I want the biaxial strain in its plane at which PbO (single layer) has a film height of 2.425 Å, to within 0.006 Å. To find it, I run PBE calculations in VASP 6.6.1. For the calculations, I am limited to -2, -1, 0, +1 and +2 %.

I start at 0 %, which gives 2.396 Å.

Too low. I need a second run to see which way to move, and at -2 % I obtain 2.457 Å.

The straight line through the last two runs crosses the target at about -1.0 %. I therefore calculate at -1 %, the nearest setting, which yields 2.427 Å.

That is close enough to the target of 2.425 Å, and I stop.